We want the lattice parameter c of Si5Ge4Sn3C4 (P3m1) at 24.3037 Å, within 0.0200 Å, and need the pressure that gets us there. Method: PBEsol, program: GPAW 26.7.0. The available settings are limited to 0, 2.5, 5, 7.5 and 10 GPa, and the answer must be sought among these.

The first run, at 0 GPa, gives 24.6645 Å. With the value too high and knowing that pressure usually shortens the lattice parameters, we step over to 5 GPa. That run gives 24.4781 Å. From a straight line through the two latest results, the target should be near 9.7 GPa. At 10 GPa, the closest option, the result is 24.2583 Å. Target is somewhere between 5 GPa and 10 GPa. A run at 7.5 GPa, between the two, gives 24.3572 Å. No setting hits the target. 7.5 GPa and 10 GPa are neighbours and their results bracket 24.3037 Å, yet both miss the tolerance. Best of the two is 10 GPa with 24.2583 Å. Interpolating linearly, the target would be reached at about 8.9 GPa.